I sought the pressure at which the volume per atom of Ba2NbBiO6 (Amm2) reaches 16.24 Å³ within 0.08 Å³, using MACE-MPA-0 calculations in MACE 0.3.16. Calculations can be carried out only at the following settings: 0, 2.5, 5 and 7.5 GPa.

The initial calculation at 0 GPa resulted in 17.29 Å³. The value obtained so far was too high. Since pressure lowers the volume per atom, I chose 2.5 GPa as the next setting, which gave 16.68 Å³.

A straight line through the last two runs reaches the target at about 4.3 GPa. The nearest available setting is 5 GPa, which gave 16.19 Å³. This is close enough to 16.24 Å³ to fall within the tolerance, so no further runs were needed.